### Screening crystals that contain hafnium by mean nearest-neighbour distance

Among 12 crystals that contain hafnium, which one has a mean nearest-neighbour distance of 2.05 Å (within 0.03 Å)? We compute candidates singly with PBE in GPAW.

The candidates and their known mean atomic masses:

```
candidate            mean atomic mass (u)
Zr2HfNbS8 (C222)                       59
Hf5TaC4 (P3m1)                        112
Hf8Al3Ga (P422)                       132
HfTiMo2O8 (Pmmm)                       46
Ba2HfCrO6 (P4/mmm)                     60
BaHf2SnO6 (P4/mmm)                     71
ZrHf2MoO8 (Pmm2)                       56
Hf2GeN4 (P2_1/m)                       69
HfSi4GeN8 (R3m)                        34
HfRe2 (P6_3/mmc)                      184
HfCrC (Pnma)                           81
Hf3Nb3Al2C4 (P-3m1)                    76
```

For crystals that contain hafnium, earlier results link a higher mean atomic mass mostly to a larger mean nearest-neighbour distance. We pick candidates with this in mind. We start with HfRe2, which gives 2.75 Å. We need a lower mean atomic mass and take Hf3Nb3Al2C4, with 76 u. It returns 2.34 Å. The value lies above the target, so the next candidate has a lower mean atomic mass: HfSi4GeN8 at 34 u, giving 1.88 Å. Fitting a straight line to the last two results places the target at a mean atomic mass of about 50 u. HfTiMo2O8, at 46 u, is the closest of those left, and its result is 2.03 Å. The result satisfies the target 2.05 Å, so the search ends here. It takes four runs.